Calculations with PET-OMat-S in UPET 0.3.1 are used to determine the biaxial strain in the (010) plane at which the density of BaZrS3 (Pnma) comes to 4.383 g/cm³, within a tolerance of 0.010 g/cm³. The settings available for the runs are limited to -4.5, -3, -1.5 and 0 %.

At 0 %, the initial run gives a value of 4.245 g/cm³. The result up to this point is too low. It is known that stretching a crystal usually lowers its density, so the setting has to be shifted accordingly, and with −3 % the calculation gives 4.389 g/cm³. With this result inside the tolerance, the search stops, having taken two runs in total. By interpolating between the results, we estimate that 4.383 g/cm³ exactly would correspond to about −2.87 %.